Goal: find, among 12 crystals that contain vanadium, a crystal whose longitudinal speed of sound is 5.347 km/s give or take 0.100 km/s. Method: PBEsol, code: VASP 6.6.1, one crystal per run.

The following table collects the mean nearest-neighbour distance of the candidates from earlier calculations.

| candidate | mean nearest-neighbour distance (Å) |
|---|---|
| Sr2VGaO6 (Fm-3m) | 2.0511 |
| HfV (CsCl type) | 2.8234 |
| VAl (Cmmm) | 2.6298 |
| TaV2W (Heusler) | 2.6743 |
| VW3 (Fm-3m) | 2.6916 |
| Ti5VC6 (C2/m) | 2.1150 |
| HfVN2 (P-6m2) | 2.1211 |
| TaV (CsCl type) | 2.7121 |
| Ta2NbVC2 (P3m1) | 2.1314 |
| TiVGe2 (Pmm2) | 2.6291 |
| HfVCN (P4/mmm) | 2.1405 |
| VRuSb (half-Heusler) | 2.5865 |

A useful guide for crystals that contain vanadium: in earlier results, a larger mean nearest-neighbour distance mostly came with a lower longitudinal speed of sound. We choose candidates with this in mind.

First up is HfVN2, with a result of 6.849 km/s. Above target, so we go to VRuSb, whose mean nearest-neighbour distance is larger at 2.5865 Å. Result: 5.378 km/s. This is close enough to the target of 5.347 km/s, and the search ends with this crystal after two runs.